The question was which of 12 crystals of space group Cmcm came to a formation energy of −0.416 eV/atom, within 0.100 eV/atom. Candidates were calculated one after the other with PBEsol in VASP. The table below records the mean nearest-neighbour distance of the candidates, taken from earlier calculations.

<table>
<tr><th>candidate</th><th>mean nearest-neighbour distance (Å)</th></tr>
<tr><td>RbClO4</td><td>1.695</td></tr>
<tr><td>CoPbSeO</td><td>2.232</td></tr>
<tr><td>Pt3Ge2</td><td>2.557</td></tr>
<tr><td>CuHg2P</td><td>2.487</td></tr>
<tr><td>BaMgSO</td><td>2.305</td></tr>
<tr><td>ZnSi2O5</td><td>1.739</td></tr>
<tr><td>YGa</td><td>2.800</td></tr>
<tr><td>BaO2</td><td>1.869</td></tr>
<tr><td>Co6Ir</td><td>2.328</td></tr>
<tr><td>ZrTa2C3</td><td>2.225</td></tr>
<tr><td>CoRh</td><td>2.412</td></tr>
<tr><td>NaIO2F2</td><td>1.973</td></tr>
</table>

The next candidate was chosen using earlier results for crystals of space group Cmcm, in which a larger mean nearest-neighbour distance mostly came with a higher formation energy. The first crystal calculated was CoRh, with a result of 0.084 eV/atom. Result too high. Moved to a smaller mean nearest-neighbour distance with CoPbSeO (2.232 Å): −0.482 eV/atom. That matched the target of −0.416 eV/atom within the tolerance, and the search among crystals stopped here.